Problem: at which biaxial strain in the (010) plane does the band gap of Na2CO3 (C2/m) reach 5.00 eV, within 0.01 eV? We answer this with r2SCAN calculations in VASP. Calculations are available only at the following settings: -1, 0, +1 and +2 %.

A first calculation at 0 % returns 4.91 eV. So far the value is below the target. A second point at -1 % gives 5.00 eV. Since this result is within the tolerance of the target, no further run is needed.